Worked exercise: using PBE in VASP, determine the biaxial strain in the (001) plane for which the in-plane stress of Sc5InN6 (C2/m) equals -6.53 GPa to within 0.60 GPa. The settings at which a run can be made are -1.6, -0.8, +0.8 and +1.6 %, and none besides.

The first run, at +1.6 %, gives 5.54 GPa. As the current value is too high and more stretching needs more tensile stress, the search moves to -0.8 %. This gives -3.27 GPa. The straight line through the last pair of points crosses the target at about -1.69 %, so the next run is at -1.6 %, the nearest setting. It yields -6.90 GPa. This is within the tolerance, so the search stops here.